## Matching a prescribed lattice thermal conductivity at 300 K within crystals that contain sulfur

Among 8 crystals that contain sulfur, one with a lattice thermal conductivity at 300 K of 5 W/(m K) within 1 W/(m K) is sought. Candidates are calculated one after another using r2SCAN+D3(BJ) in the unnamed plane-wave code.

For each candidate, the mean atomic mass is available in advance:

| candidate | mean atomic mass (u) |
|---|---|
| HfS2 (Fd-3m) | 80.9 |
| MoS2 (P6_3/mmc) | 53.4 |
| HfS2 (CdI2 type) | 80.9 |
| InS (R3m) | 73.4 |
| MoSeS (P-3m1) | 69.0 |
| InS (P-6m2) | 73.4 |
| HfS2 (R-3m) | 80.9 |
| MoSeS (P-6m2) | 69.0 |

Earlier results for crystals that contain sulfur show that those with a higher mean atomic mass mostly have a lower lattice thermal conductivity at 300 K. This trend guides the choice of candidates.

The initial calculation, for InS (P-6m2), yields 11 W/(m K). Since the result is too high, HfS2 (Fd-3m) is chosen next for its higher mean atomic mass (80.9 u). Its calculation yields 6 W/(m K). The result matches the target of 5 W/(m K) within the tolerance, so this is the crystal that was looked for.